We looked for the biaxial strain in the (001) plane that brings the volume per atom of TiO2 (C2/m) to 12.06 Å³, with a tolerance of 0.02 Å³, using PBEsol in Quantum ESPRESSO 7.5. Our choice was restricted to the settings we could actually run, which were 0, +0.8, +1.6 and +2.4 %.

At 0 %, the result is 11.83 Å³.

Since stretching a crystal usually gives it more volume and our value was too low, it made sense to try +1.6 % next. That run gave 12.07 Å³.

This meets the target of 12.06 Å³ within the tolerance, which ends the search.

Between the runs we made, exactly 12.06 Å³ should be reached near +1.533 %.